## Identifying a crystal with a specified band gap among crystals that contain oxygen

The aim was to find which of 11 crystals that contain oxygen has a band gap of 1.3 eV, within 0.1 eV. Candidates were calculated one after another using revPBE+D3(BJ) in GPAW. The geometries come from an earlier relaxation with PBEsol.

For all candidates, the mean atomic mass is known in advance, as listed below.

```
candidate          mean atomic mass (u)
SiGeSn2O8 (P-4m2)                  38.8
Cd4SiSnO8 (C2/m)                   51.7
ZnSiO3 (Pnma)                      28.3
Bi2SeO2 (I4/mmm)                  105.8
Al3InO6 (R3)                       29.2
AlInCu2O4 (P-6m2)                  41.6
LuGa2InO6 (R3)                     52.5
In2O3 (R-3c)                       55.5
AlIn3O6 (R3)                       46.7
ZnSiO3 (Ibam)                      28.3
NaLiBi2O6 (R3)                     54.4
```

Among crystals that contain oxygen, a higher mean atomic mass mostly goes with a smaller band gap, according to earlier results. We use this to guide the search.

1. ZnSiO3 (Pnma) was calculated first and gave a band gap of 3.7 eV.
2. With the result above the target, we turned to In2O3, whose mean atomic mass of 55.5 u is higher. It yielded 1.3 eV.

It is therefore the crystal that was looked for. The search required two runs.